Among 10 cadmium-doped crystals, the aim is to find one whose substitution energy equals 0.70 eV to within 0.10 eV. Candidates are calculated one after another with HSE06 in the unnamed plane-wave code. Earlier calculations give the distance to the site's neighbours of each candidate, listed in the following table.

```
candidate	crystal structure	defect	mean distance to neighbours (Å)
Ag3Pt	Cu3Au type	Cd-doped, cell of 32 atoms	2.89
AlAgTe2	I-42d	Cd-doped, cell of 32 atoms	2.81
TiAu	P4/nmm	Cd-doped, cell of 32 atoms	3.00
Li2O	Pnma	Cd-doped, cell of 48 atoms	2.33
AlCo2Si2	P-3m1	Cd-doped, cell of 45 atoms	2.46
InCuTe2	I-42d	Cd-doped, cell of 32 atoms	2.83
TiZnO3	R-3	Cd-doped, cell of 40 atoms	2.26
In2Ag	I4/mcm	Cd-doped, cell of 24 atoms	3.02
ZnCu2SiS4	Pmn2_1	Cd-doped, cell of 32 atoms	2.53
TiSi	Pnma	Cd-doped, cell of 32 atoms	2.68
```

For cadmium-doped crystals, earlier results indicate that the distance to the site's neighbours and the substitution energy mostly move in opposite directions: a larger distance to the site's neighbours tends to accompany a smaller value of substitution energy. The choice of candidates follows this. For Cd-doped Li2O, the first candidate, the calculation gives 5.16 eV. To bring the value down, the next candidate is Cd-doped In2Ag, with a larger distance to the site's neighbours of 3.02 Å. Its result is 0.28 eV. The last two results, joined by a straight line, point to a distance to the site's neighbours of about 2.96 Å. Cd-doped TiAu, with 3.00 Å, is the closest remaining candidate and gives 0.69 eV. With this result the search for a crystal matching 0.70 eV is complete.